**A worked search through sheets that contain tellurium for a given effective electron mass**

Here it is shown how one of 12 sheets that contain tellurium can be found with an effective electron mass within 0.02 mₑ of 0.13 mₑ. Each calculation is made with rev-vdW-DF2 in VASP 6.6.1 and covers a single candidate. From earlier calculations, the minimum direct gap is already available for every candidate. These values are shown below.

```
candidate            form  minimum direct gap (eV)
SnSb2Te4         2 layers                    0.346
Bi2Sb2Te5S   single layer                    1.003
Ga2TeSe          2 layers                    0.803
BiSbTeSe2        2 layers                    0.567
BiSb5Te9     single layer                    0.961
Sn2BiSb3Te8      2 layers                    0.381
CdPTe3       single layer                    0.712
ZnSnTe2      single layer                    1.120
Bi2Te3           2 layers                    0.568
GeSnSb4Te8       2 layers                    0.357
WMoTe2S2     single layer                    1.364
CdMoTeO6     single layer                    3.266
```

In earlier results for sheets that contain tellurium, crystals with a larger minimum direct gap mostly showed a larger effective electron mass. Candidates are therefore picked with this trend in mind. The first candidate is WMoTe2S2, for which an effective electron mass of 0.50 mₑ is obtained. This result is too high, so a crystal with a smaller minimum direct gap is chosen next: Sn2BiSb3Te8, whose minimum direct gap is 0.381 eV. It gives 0.10 mₑ. This result is too low, so a crystal with a larger minimum direct gap is chosen next: Bi2Te3, whose minimum direct gap is 0.568 eV. It gives 0.08 mₑ. For Bi2Te3, the result moved away from the target rather than towards it. It can be seen that minimum direct gap is not the only thing that matters. The search is therefore carried on. A larger minimum direct gap should bring the value up, so CdPTe3 is chosen, with 0.712 eV. Its result is 0.12 mₑ. The target, 0.13 mₑ, is met within the tolerance, so the search ends with this crystal after four runs.